Screening crystals of space group Cmcm for a crystal with a given longitudinal speed of sound

We search among 11 crystals of space group Cmcm for a crystal with a longitudinal speed of sound of 6.70 km/s, within 0.10 km/s. We calculate the longitudinal speed of sound for one candidate at a time with r2SCAN in VASP.

The table below gives the volume per atom of every candidate from earlier calculations.

| candidate | volume per atom (Å³) |
|---|---|
| ZrSi | 17.6 |
| HfSi | 16.8 |
| TiAl2O5 | 10.2 |
| ThIr | 23.5 |
| Zr2HfAlN | 17.2 |
| VInO4 | 13.6 |
| VSe | 18.5 |
| ThAl | 26.9 |
| VGaO4 | 11.5 |
| Al3SbAs2 | 19.9 |
| NbSi | 15.3 |

The choice of candidates follows a trend seen in earlier results for crystals of space group Cmcm. In these, a larger volume per atom usually comes with a lower longitudinal speed of sound. Zr2HfAlN comes first, with a calculated longitudinal speed of sound of 6.05 km/s. Since the result is too low, the next candidate has a smaller volume per atom. HfSi (16.8 Å³) gives 5.40 km/s. Contrary to the rule of thumb, HfSi takes the value further from the target. The volume per atom evidently does not decide the outcome alone, and the search goes on. A smaller volume per atom should raise the result, so we calculate VGaO4, with 11.5 Å³, and find 6.65 km/s. The value matches the target of 6.70 km/s within the tolerance, so this crystal ends the search after three runs.